Let us find the thickness of a film with (11-20) faces at which SiPbC2 (P3m1) reaches a mean nearest-neighbour distance of 1.919 Å, to within 0.004 Å. We try settings one at a time, calculating each with GPAW at the PBE level. Only the settings 3.4, 5.1, 6.8 and 8.5 Å are open to us, so we work with these.

Our first try is at 8.5 Å, and it comes out at 2.002 Å. We began at one end of the range and got a value above the target. The search can only continue in one direction now. Trying 5.1 Å gives 1.961 Å. Since the last change went the right way but not far enough, the next setting is 3.4 Å. It gives 1.918 Å. That is close enough to the target of 1.919 Å, and we can stop.